## Target formation energy among crystals of space group P2/c

The question here is which of the 8 crystals of space group P2/c comes to a formation energy of -3.08 eV/atom, to within 0.04 eV/atom. Calculations are done one candidate at a time, with PBE+U in VASP 6.6.1.

The table below lists the volume per atom of each candidate, taken from earlier calculations.

| candidate | volume per atom (Å³) |
|---|---|
| MnReO4 | 11.88 |
| K2VMnF8 | 15.31 |
| CsV2CoO7 | 13.57 |
| RbVMn2O7 | 12.61 |
| FeNiCu2O4 | 11.50 |
| VAlW2O8 | 10.92 |
| CsTiV2O7 | 14.31 |
| Mn3GaAg2O8 | 11.96 |

Earlier work on crystals of space group P2/c suggests that their volumes per atom and formation energies mostly move in opposite directions, a larger volume per atom going with a lower formation energy. That guided the selection here.

First candidate: VAlW2O8, -2.47 eV/atom. The value is above the target, so RbVMn2O7 is chosen for its larger volume per atom of 12.61 Å³. Its result is -1.82 eV/atom. The result for RbVMn2O7 moved away from the target, against the rule of thumb, so volume per atom does not decide the matter on its own. The search continues. To bring the value down, a candidate with a larger volume per atom is needed. K2VMnF8, whose volume per atom is 15.31 Å³, gives -3.08 eV/atom. As this is close enough to the target of -3.08 eV/atom, no further crystals were examined.